The aim is to find the pressure at which KSnI3 (cubic perovskite) has a change in volume per atom of -22.024 %, to within 0.700 %. Calculations use PET-MAD-S 1.6 in UPET. Calculations can be done at 2, 4, 6 and 8 GPa only.

At 4 GPa, the first run gives -15.538 %. Too high. A second run at 8 GPa is needed to see the trend. It gives -23.410 %. The target lies between the results at 4 GPa and 8 GPa. The next run is at 6 GPa, between the two. It gives -19.856 %. The target of -22.024 % lies between the results for 6 GPa and 8 GPa, which are neighbouring settings. Neither result is within the tolerance. The closest is 8 GPa, with -23.410 %. A straight line between the two results reaches the target at about 7.2 GPa.